Calculations with PBE (GPAW 26.7.0) were run on one candidate after the other to find which of 9 crystals of space group Cm has a mean nearest-neighbour distance of 3.3514 Å, with a tolerance of 0.0400 Å.

Already available for all candidates is the mean atomic mass, as listed here.

```
candidate    mean atomic mass (u)
Al5InP6                        36
KNaPt4Se3S3                    98
Si4Ge7Sn                       62
BaSr3Pb4                      154
Mn2PBr                         55
Zr2HfGeO8                      47
Al2GaInN4                      37
Cs4SnPbSe6                    111
MnZnPI                         70
```

The choice of candidates was guided by earlier results for crystals of space group Cm, in which those with a higher mean atomic mass mostly show a larger mean nearest-neighbour distance. The first candidate is Al2GaInN4, with a calculated mean nearest-neighbour distance of 1.9475 Å. Since the value falls short, a candidate with a higher mean atomic mass comes next. That is BaSr3Pb4 (154 u), which gives 3.3440 Å. This crystal is therefore the one sought, and the search ends here.